From 11 films with (001) faces, find one with an ionisation energy of 5.089 eV, to within 0.200 eV. Candidates are calculated singly with PBE0@PBE in GPAW 26.7.0. The crystal structures were relaxed beforehand with another method, r2SCAN.

The band gap of each candidate is known from earlier calculations:

| candidate | crystal structure | film | band gap (eV) |
|---|---|---|---|
| NaIO4(001) | I4_1/a | 14.7 Å | 5.015 |
| SiO2(001) | P4_12_12 | 7.1 Å | 6.341 |
| ZnSi2SnO6(001) | C2/c | 5.1 Å | 5.972 |
| PbSe(001) | rock salt | 9.3 Å | 1.862 |
| TaNO(001) | P2_1/c | 7.7 Å | 3.891 |
| MgGeO2(001) | Pnma | 15.1 Å | 2.982 |
| AlGaInN3(001) | P2_1 | 9.8 Å | 3.479 |
| C(001) | Ia-3 | 8.9 Å, H-capped | 3.931 |
| CsClO4(001) | F-43m | 4.0 Å | 7.841 |
| KHgS(001) | C2/m | 21.3 Å | 2.354 |
| MgO(001) | rock salt | 8.4 Å | 5.861 |

Among films with (001) faces, a larger band gap has mostly gone with a higher ionisation energy in earlier results, so the search uses this as a guide. For MgGeO2(001), the first candidate, the calculation gives 6.099 eV. Too high. Next is PbSe(001), chosen for its smaller band gap of 1.862 eV, and it gives 5.111 eV. The search therefore ends here, after two runs, with the crystal that reaches 5.089 eV.